# Finding the pressure that gives Si3N4 (I-43d) the band gap we want

To find the pressure at which the band gap of Si3N4 (I-43d) comes to 4.158 eV (within 0.004 eV), I did a series of PBE calculations with PySCF. All structures had been relaxed beforehand with PBEsol. For the setting itself, the options are limited to 0, 3, 6 and 12 GPa.

I started at 0 GPa, which gave 4.117 eV. After the first result came back too low at an end of the range, the search could only go one way. 3 GPa was next in line and returned 4.159 eV. Since that falls inside the tolerance, no further runs were needed. In total it took two runs.